The question was at which biaxial strain in the (0001) plane the mean nearest-neighbour distance of AlGa4As3P2 (R3m) would reach 2.378 Å, within 0.001 Å, and we answered it with LDA calculations in VASP 6.6.1. Only the settings -1, -0.5, 0, +0.5 and +1 % are admissible for the calculations.

We started at 0 % and got 2.383 Å.

Since stretching a crystal usually moves its atoms apart, and our value was too high, we went to -0.5 % next. It came out at 2.378 Å.

That landed within the tolerance, which ended the search.